## Adjusting the density of ScInN2 (R-3m) by varying the biaxial strain in the (0001) plane

Which biaxial strain in the (0001) plane brings the density of ScInN2 (R-3m) to 6.424 g/cm³, within 0.010 g/cm³, was established by successive MACE-MPA-0 calculations with MACE 0.3.16. Calculations are available only at -1, 0, +1 and +2 %, so the search is confined to these settings.

The first calculation, at 0 %, gives 6.329 g/cm³. It is known that stretching a crystal usually lowers its density. As the result so far was too low, the search continued with -1 %, yielding 6.426 g/cm³. This lies within the tolerance, and the search ended there. The runs suggest, on interpolation, that exactly 6.424 g/cm³ is reached at about -0.98 %.